The target was a mean nearest-neighbour distance of 2.2251 Å, within 0.0020 Å, for Ba2TaBiO6 (P4/mmm), to be reached by choosing the pressure. The calculations were done with r2SCAN in VASP. No runs were possible at settings other than 0, 2.5, 5 and 7.5 GPa.

A first run was made at 2.5 GPa, giving 2.2433 Å.

The value so far was too high. Since pressure usually brings the atoms closer together, the next run used 7.5 GPa, which gave 2.2242 Å. The run at 7.5 GPa gave 2.2242 Å, close enough to 2.2251 Å, so no further runs were made. The search took two runs.